# Ti4CN3 (C2/m): solving for the biaxial strain in the (001) plane that yields a given volume per atom

The question here is at which biaxial strain in the (001) plane the volume per atom of Ti4CN3 (C2/m) reaches 10.12 Å³, within 0.03 Å³. We answer it with PET-OMat-S calculations in UPET 0.3.1. You can choose from -1.2, 0, +1.2 and +2.4 %. Other settings cannot be run.

To begin, we calculate at 0 %. The result is 9.76 Å³. The current result is too low. It is known that stretching a crystal usually gives it more volume, so the search continues with +2.4 %. This gives 10.10 Å³. This is within the tolerance of the target, so the search stops here.